Finding a crystal with a specified effective hole mass among crystals of space group P3m1

An effective hole mass of 2.549 mₑ, with a tolerance of 0.010 mₑ, is to be found among 11 crystals of space group P3m1. Each candidate is calculated separately with PBEsol in GPAW. The structures used were not relaxed with the present method but had been relaxed earlier with PBE.

The following table lists the previously calculated band gap of each candidate.

| candidate | band gap (eV) |
|---|---|
| Al4SbAs2P | 0.39 |
| MgZnCdTe3 | 0.90 |
| MgZn3Te2S2 | 0.41 |
| Al5GaSb6 | 0.55 |
| CaBe2CS | 1.16 |
| CsAu3PCl | 0.54 |
| ScGaN2 | 2.03 |
| GePb2SeS2 | 0.45 |
| Zn3CdTe4 | 0.68 |
| CdZnS2 | 1.12 |
| MgZn2CdTe4 | 0.91 |

Previous results on crystals of space group P3m1 were used as a guide. For these, a larger band gap has mostly been accompanied by a larger effective hole mass.

A first calculation for CsAu3PCl yields 0.318 mₑ. To bring the result up, ScGaN2 was tried, having a larger band gap of 2.03 eV. It gives 2.552 mₑ. This crystal meets the tolerance and is the one that was looked for.